## Locating a crystal of a given Debye temperature among crystals of two elements

The study searches 13 crystals of two elements for one with a Debye temperature of 483.4 K, within 20.0 K. We compute the Debye temperature for one candidate after another, using PBEsol in VASP 6.6.1.

Earlier calculations give the mean nearest-neighbour distance of each candidate, as the table lists.

```
candidate    structure  mean nearest-neighbour distance (Å)
LaAu         CsCl type                                 3.22
Cu2Ru             Immm                                 2.48
Ni7Au            Fm-3m                                 2.52
Al2Fe           I4/mmm                                 2.47
Ta2Si           I4/mcm                                 2.59
Si7Ge            I-42m                                 2.36
NbNi3         P6_3/mmc                                 2.49
Al3In             Cmmm                                 2.97
BeO           wurtzite                                 1.65
AlF3              R-3c                                 1.81
Li3Ag       Cu3Au type                                 2.84
NbS             I4_1md                                 2.49
ZrFe2      cubic Laves                                 2.59
```

The choice follows a trend in earlier results for crystals of two elements: a larger mean nearest-neighbour distance usually comes with a lower Debye temperature. We begin with Li3Ag, which gives 255.7 K. The value falls short, so we move to NbNi3, with a smaller mean nearest-neighbour distance of 2.49 Å. It returns 479.1 K. It is the crystal the search is after, so no further candidate is checked.